Target: a lattice parameter c of 10.990 Å for TiSnS4 (P-3m1), within 0.020 Å, to be reached by adjusting the pressure. Runs use PBE+D3(BJ) in VASP. Runs are possible only at 0, 1, 2 and 3 GPa.

At 0 GPa the result is 11.355 Å. Next run: 1 GPa, chosen because the value is too high and pressure usually shortens the lattice parameters. It gives 11.148 Å. By a straight line through the last two points, the target lies at about 1.8 GPa. The run at 2 GPa, the closest setting available, gives 10.992 Å. This is within the tolerance, so the search ends.